Finding a target linear thermal expansion coefficient at 300 K among crystals with the half-Heusler structure

The task was to find a crystal with a linear thermal expansion coefficient at 300 K of 8.3 ×10⁻⁶/K, within 0.5 ×10⁻⁶/K, among 9 crystals with the half-Heusler structure. Calculations used PBEsol in VASP 6.6.1, one crystal after another.

Earlier calculations gave the bulk modulus of each candidate. The table lists them.

| candidate | bulk modulus (GPa) |
|---|---|
| TiIrSb | 173 |
| LiZnAs | 60 |
| TiCoSb | 157 |
| NbRuSi | 199 |
| ZrNiSn | 135 |
| LuZnSn | 68 |
| TiRhSb | 158 |
| YZnPb | 58 |
| RbKTe | 13 |

For crystals with the half-Heusler structure, earlier data linked bulk modulus and linear thermal expansion coefficient at 300 K. A higher bulk modulus mostly came with a smaller linear thermal expansion coefficient at 300 K. That guided which candidate we tried.

We started with RbKTe. It gave 28.2 ×10⁻⁶/K. That was too high. So a crystal with a higher bulk modulus came next: TiIrSb, with 173 GPa. It gave 6.5 ×10⁻⁶/K. We drew a straight line through the last two results. It reached the target at a bulk modulus of about 160 GPa. The closest remaining candidate was TiRhSb (158 GPa). It gave 7.1 ×10⁻⁶/K. From the last two results, a straight line pointed to a bulk modulus near 128 GPa. We took ZrNiSn, whose bulk modulus was 135 GPa. It gave 8.1 ×10⁻⁶/K. That was within the tolerance, so this crystal was the one sought. No more crystals were tried.